**Which of the crystals of space group R-3m that contain antimony has the wanted mean nearest-neighbour distance**

Question: which of 11 crystals of space group R-3m that contain antimony has a mean nearest-neighbour distance of 2.897 Å, within 0.010 Å? We calculate the mean nearest-neighbour distance with PBE in the unnamed code, one candidate at a time.

For each candidate we already have the mean atomic mass:

```
candidate,mean atomic mass (u)
NaCu4Sb2,74.4
NaAg4Sb2,99.7
GeSb2Se4,90.3
InFeCo4NiSb,73.4
InCo4Ni2Sb,73.7
InFe2Co4Sb,73.0
NaAu4Sb2,150.6
CaAg4Sb2,102.2
NaPd4Sb2,98.9
In2SbP,95.6
Sb,121.8
```

Earlier results for crystals of space group R-3m that contain antimony show that those with a higher mean atomic mass mostly have a larger mean nearest-neighbour distance. That guides the choice here. The first crystal calculated is Sb. Result: 2.950 Å. Too high. So next a crystal with a lower mean atomic mass: CaAg4Sb2, whose mean atomic mass is 102.2 u. It gives 2.896 Å. This crystal meets the condition, and the search ends here.